The target is a density of 9.71 g/cm³ for Fe3OsB4 (Pm), with a tolerance of 0.01 g/cm³. The setting varied is the biaxial strain in the (001) plane. Each run uses PET-OMat-S in UPET. Calculations could be carried out at -1, 0, +1 and +2 % and at no other settings.

A first calculation at +1 % returns 9.57 g/cm³.

The value obtained so far is too low. Since stretching a crystal usually lowers its density, the search moves to −1 %. This run gives 9.71 g/cm³. The tolerance is met, and the search stops after two runs.